**Matching a target volume per atom within crystals of space group P4/mbm**

The task is to find, among 8 crystals of space group P4/mbm, one with a volume per atom of 9.919 Å³ to within 0.300 Å³. I run r2SCAN in VASP for one candidate after another.

The table below lists the mean atomic mass of each candidate, which is already known.

| candidate | mean atomic mass (u) |
|---|---|
| Lu2Pd2Sn | 136 |
| Li2Pb5 | 150 |
| GeSeS | 61 |
| SnSeS | 77 |
| V3B2 | 35 |
| SiSeS | 46 |
| PbSeS | 106 |
| La3Si2 | 95 |

Among crystals of space group P4/mbm, a higher mean atomic mass has mostly gone with a larger volume per atom in earlier results, and this guides my choice.

1. I start with PbSeS, which gives 25.539 Å³.
2. That is too high, so I take a crystal with a lower mean atomic mass next: V3B2, whose mean atomic mass is 35 u. It gives 9.801 Å³.

This crystal meets the target, and I end the search.